Search over share of Ge replaced by Sn for a target density in SiGe (P-6m2)

This section follows a search for the share of Ge replaced by Sn that brings the density of SiGe (P-6m2) to 4.06 g/cm³, with a tolerance of 0.03 g/cm³, based on r2SCAN runs in the unnamed plane-wave code. Runs are available at 0, 16.7, 50, 83.3 and 100 % and at no other settings, which means the setting in question can only be one of these.

Starting at 100 %, the calculation gives 4.49 g/cm³. With the first run placed at an extreme setting and its result too high, the remaining choices all lay on one side of it. The search therefore continued with 83.3 %, and the result there was 4.43 g/cm³. Since the step was in the right direction yet too small, the next setting, 50 %, lies further on. It gives 4.27 g/cm³.

From a straight line through the last two runs, the target should be reached at about 6 %. The next run is therefore made at 0 %, the nearest setting available, and gives 3.92 g/cm³. Drawing a straight line through the two most recent points puts the target at roughly 20 %, and the run at 16.7 %, the nearest available setting, yields 4.05 g/cm³. The result is within the tolerance of the target, which concludes the search.